Using VASP 6.6.1 with PBEsol, we search for the pressure at which the maximum zone-centre phonon frequency without LO shift of CO2 (P3_221) equals 1192.88 cm⁻¹, allowing 2.00 cm⁻¹. Runs can be performed at 0, 2.5, 5, 7.5 and 10 GPa, but not at any intermediate setting.

The first calculation, at 7.5 GPa, yields 1208.82 cm⁻¹. This is too high, and one run does not show which way to go, so we try 5 GPa, which gives 1199.05 cm⁻¹. The last two runs suggest, on a straight line, a setting of about 3.4 GPa. We use 2.5 GPa and get 1188.83 cm⁻¹. We close the search with 2.5 GPa as the best setting, at 1188.83 cm⁻¹, though it is outside the tolerance. The target of 1192.88 cm⁻¹ lies between the results for the neighbours 2.5 GPa and 5 GPa, and a straight line between them meets it at about 3.5 GPa.